### Screening crystals that contain magnesium by bulk modulus

In this exercise, the bulk modulus of 11 crystals that contain magnesium is calculated one candidate at a time, using SevenNet-0 in SevenNet, until one comes within 4 GPa of 136 GPa.

From previous calculations we already know the mean nearest-neighbour distance of each candidate. These values are collected in the following table.

| candidate | structure | mean nearest-neighbour distance (Å) |
|---|---|---|
| Ca3MgSe4 | Pm-3m | 2.93 |
| MgScB4 | Pmmm | 2.02 |
| Ba2Ca2Li3MgZn4 | Pm | 3.01 |
| Li2MgAg | Pmmm | 2.80 |
| NaMgPt4 | P-6 | 2.81 |
| Mg2Ge | antifluorite | 2.78 |
| Mg2Ag | I4/mmm | 2.88 |
| MgZnGe4O10 | Amm2 | 1.89 |
| Mg4Ta2Se9 | P-3c1 | 2.59 |
| MgZnGaAgS4 | I-4 | 2.37 |
| MgSiGeSnN4 | P1 | 1.91 |

To guide the choice, we rely on earlier results for crystals that contain magnesium: where the mean nearest-neighbour distance is larger, the bulk modulus is mostly lower.

We start with Li2MgAg. Its bulk modulus is calculated to be 30 GPa. To bring the value up, we pick a crystal with a smaller mean nearest-neighbour distance: MgZnGe4O10, at 1.89 Å. This gives 166 GPa. From a straight line through the two most recent results, we need a mean nearest-neighbour distance of about 2.09 Å. MgScB4, with 2.02 Å, is the closest of the remaining candidates and gives 137 GPa. This is the crystal we were looking for, so the search stops here.